### Crystals of space group Pm: selection by minimum direct gap

A search was made among 13 crystals of space group Pm for a minimum direct gap of 0.508 eV, within 0.080 eV, with each candidate calculated in turn using PBEsol in VASP.

The table below gives the formation energy of every candidate, as known from previous calculations.

| candidate | formation energy (eV/atom) |
|---|---|
| Li4Mg2SiGeO8 | -2.471 |
| Si3Pb3N8 | 0.034 |
| TiSi5N8 | -1.240 |
| Al2GaInSb4 | -0.084 |
| Sc2GaAsN4 | -0.890 |
| In4TeSeS2 | -0.422 |
| Cs2Y2S3O | -2.069 |
| ZrHfGeSnO8 | -2.634 |
| AlGa3SbAs2P | -0.286 |
| CrAg6GeS8 | -0.225 |
| Si7Ge9 | 0.018 |
| Li2TeH2O | -0.952 |
| Si2PbN4 | -0.288 |

For crystals of space group Pm, previous results indicated that the formation energy and the minimum direct gap mostly moved in opposite directions, those with a higher formation energy having a smaller minimum direct gap. This informed the selection.

The first candidate was Si3Pb3N8, whose minimum direct gap came out as 0.187 eV.

To raise the result, a candidate with a lower formation energy was selected, namely CrAg6GeS8 (-0.225 eV/atom). It gave 0.557 eV.

The crystal was therefore the one sought, and the search concluded.